To find a crystal among 14 crystals of space group Cm with a band gap of 2.405 eV (within 0.090 eV), candidates were calculated one after another at the PBEsol level using GPAW 26.7.0. All calculations were carried out on structures that had been relaxed beforehand using PBE. For every candidate, the mean atomic mass was available beforehand and is given below.

| candidate | mean atomic mass (u) |
|---|---|
| Al4GaSbP4 | 42.33 |
| Al3InO6 | 29.18 |
| Al2GaInS6 | 43.09 |
| GaIn5N6 | 60.66 |
| Al3In3Sb4P2 | 81.20 |
| Ti2Tl2AsPSe10 | 87.51 |
| KZrTiBiO6 | 48.32 |
| Al8GaInAs10 | 57.48 |
| AlGa5N6 | 38.30 |
| Ge2BiSbSe5 | 96.76 |
| MgPb4Te2Se3 | 134.52 |
| Y3Al3In2N8 | 43.09 |
| Ga6As5P | 68.66 |
| Si6Ge5C | 45.31 |

In earlier results for crystals of space group Cm, crystals with a higher mean atomic mass mostly had a smaller band gap, which guides the selection here.

1. A first calculation for Al8GaInAs10 gives 1.134 eV.
2. Since the result falls short of the target, we moved to a lower mean atomic mass and calculated Al3InO6 (29.18 u), obtaining 2.372 eV.

Since this lies within the tolerance, this crystal is the one that was looked for, and two runs were needed in all.